**The share of N replaced by O needed for a given lattice parameter c of TaWN2 (P-6m2)**

To find the share of N replaced by O at which TaWN2 (P-6m2) has a lattice parameter c of 5.753 Å within 0.010 Å, runs at several settings are calculated with PET-OMAD-S in UPET 0.3.1. Calculations are available only at 0, 5.56, 12.5 and 25 %.

Starting at 0 %, the result is 5.728 Å. At the first setting, which lies at the edge of the range, the value was too low. The search continues on the only side left, with 12.5 %, and the result is 5.787 Å.

A linear estimate from the two latest runs gives about 5.3 %. Running at 5.56 %, the closest available setting, yields 5.758 Å. This meets the target of 5.753 Å within the tolerance, which ends the search.